**Target volume per atom of Cu2AgSn (Pmm2): search over strain along [001] under uniaxial stress**

Sought: the strain along [001] under uniaxial stress that gives Cu2AgSn (Pmm2) a volume per atom of 16.221 Å³, within 0.005 Å³. All runs were made with PET-OMat-S in UPET 0.3.1. No settings other than -2.25, -1.5, -0.75 and 0 % were considered in the calculations.

First, a run at 0 % is performed, giving 16.251 Å³.
The next run used -1.5 %, which gave 16.188 Å³. This setting was chosen on the side indicated by physics, since stretching a crystal usually gives it more volume and the preceding value was too high.
By a linear estimate from the last two runs, the target lies at about -0.71 %. The run is made at the nearest available setting, -0.75 %, and gives 16.218 Å³.
The target 16.221 Å³ is thereby reached within the tolerance, and no further runs were made.

The following table lists every run described above, in the order of execution.

| strain (%) | volume per atom (Å³) |
|---|---|
| 0 | 16.251 |
| -1.5 | 16.188 |
| -0.75 | 16.218 |